## The pressure that gives RuO2 (rutile) a chosen volume per atom

At what pressure does the volume per atom of RuO2 (rutile) come to 10.469 Å³, within a tolerance of 0.010 Å³? Calculations with GFN1-xTB in tblite are used to find out. Calculations for this entry are available only at 0, 1.5, 3 and 4.5 GPa.

At 0 GPa, the starting point, the calculation yields 10.554 Å³. So far the result is too high. It is known that pressure lowers the volume per atom, so 3 GPa is the natural next step, and it gives 10.378 Å³. By a linear estimate from the last two runs, the target should lie near 1.4 GPa. Using the closest available setting, 1.5 GPa, gives 10.464 Å³. The result lies within the allowed deviation from the target, so the search ends after three runs.

All runs from the steps above are collected in the table below, kept in the order in which they were done.

| pressure (GPa) | volume per atom (Å³) |
|---|---|
| 0 | 10.554 |
| 3 | 10.378 |
| 1.5 | 10.464 |